In this example, the question is at which biaxial strain in the (001) plane the density of K4AgAuSbAs (Cm) reaches 4.466 g/cm³, within 0.006 g/cm³. To answer it, we run calculations with PET-OMAD-S in UPET. Keep in mind that runs can only be done at the following settings: -0.75, 0, +0.75 and +1.5 %.

As a first run, we take 0 %. This gives 4.428 g/cm³.

So far the value is too low. Since stretching a crystal usually lowers its density, the next setting should lie on the side this points to, so we try −0.75 %. It gives 4.464 g/cm³. Here the result matches the target of 4.466 g/cm³ within the tolerance, and the search ends.